Among 15 crystals that contain vanadium, we seek a maximum zone-centre phonon frequency without LO shift of 1016 cm⁻¹, allowing a deviation of 20 cm⁻¹. Calculations with PET-OMAD-S in UPET proceed one candidate at a time.

Previous calculations provide the mean nearest-neighbour distance of all candidates, and the following table summarizes them.

| candidate | mean nearest-neighbour distance (Å) |
|---|---|
| Ti3VSi4 (Pmmm) | 2.556 |
| VRe4 (Fmmm) | 2.605 |
| TiVGe2 (Pmm2) | 2.616 |
| VPt2Si3 (Pmc2_1) | 2.431 |
| Mg2VGaP4 (I-4) | 2.340 |
| HfVMoC2 (R3m) | 2.120 |
| ScTi6V (P-6m2) | 2.831 |
| V3B3N8 (P-6) | 1.630 |
| VWN2 (Imm2) | 2.114 |
| HfVSi4 (Amm2) | 2.502 |
| Hf2Ti2VN5 (R-3m) | 2.140 |
| NbVSiC (R3m) | 2.202 |
| VGaC2 (Cm) | 1.902 |
| NbVMo2 (F-43m) | 2.703 |
| V3Pb (Pm-3n) | 2.553 |

The choice of the next candidate follows a trend seen in earlier results for crystals that contain vanadium: a larger mean nearest-neighbour distance mostly comes with a lower maximum zone-centre phonon frequency without LO shift.

We begin with Hf2Ti2VN5, which gives 606 cm⁻¹. Too low a value calls for a smaller mean nearest-neighbour distance. With 1.630 Å, V3B3N8 fits, and its calculation yields 1027 cm⁻¹. This is the crystal the search looks for, and the search ends after two runs.